## BaLiF3 (cubic perovskite): solving for the pressure at a given minimum direct gap

Target: a minimum direct gap of 6.59 eV for BaLiF3 (cubic perovskite), give or take 0.01 eV. The setting to find is the pressure. Calculations are done with LDA in FLEUR MaX-R8.1. Structure relaxation was done separately, with PBEsol. The available settings are 0, 2, 4, 6 and 8 GPa. There are no runs at any other setting.

The first calculation, at 4 GPa, yields 6.65 eV. That is too high, and one run does not tell us which way to go. So a second run at 2 GPa: it gives 6.63 eV. A linear estimate from the last two runs gives about -2.0 GPa. The closest available setting is 0 GPa, and it gives 6.59 eV. This lies within the tolerance of the target, and the search is done.